For SnTeSe (single layer) I look for the biaxial strain in its plane that brings the ionisation energy to 6.072 eV, give or take 0.020 eV, using HSE06 in VASP. Structure relaxation was done earlier, with r2SCAN+rVV10. Runs are possible at 0, +1, +2 and +3 % only, so I have to work with those points.

Starting point: +3 %, giving 6.112 eV. The first run already sat at an end of the available settings and gave a value that is too high. Only one direction is left to try. I took +1 %, which gives 5.915 eV.

The target lies between the results at +1 % and +3 %, so I run +2 % next, between the two. Result: 6.024 eV. Search finished with no setting inside the tolerance. +2 % and +3 % sit next to each other and their results enclose 6.072 eV. The better of the two is +3 %, giving 6.112 eV. A straight line through both results crosses 6.072 eV at about +2.5 %.